**Screening crystals of space group C2/m that contain oxygen for a chosen volume per atom**

The target is a volume per atom of 13.19 Å³, within 0.20 Å³. The candidates are 12 crystals of space group C2/m that contain oxygen. Each is calculated in turn with MACE-MPA-0 in MACE.

We already know the mean atomic mass of every candidate. The table lists these values.

```
candidate  mean atomic mass (u)
HfGa4O8                      45
ScInO3                       42
MgZn2O3                      34
Y2ScAg3O6                    54
Y2ScAu3O6                    76
Ca2Mn3O8                     29
NaAgO2                       41
La2Ta2O9                     60
TaFePb2O6                    75
Ti3GeO8                      29
Y2ScCu3O6                    42
Ba2SnPbO6                    70
```

We limit the rule to crystals of space group C2/m that contain oxygen. For these, earlier results show that a higher mean atomic mass mostly means a larger volume per atom. The next candidate is chosen accordingly.

The search begins with Ca2Mn3O8. It gives 12.08 Å³.

This is too low. So a crystal with a higher mean atomic mass comes next. That is ScInO3, with a mean atomic mass of 42 u. It gives 13.04 Å³.

This matches the target of 13.19 Å³. The crystal sought is found after two runs.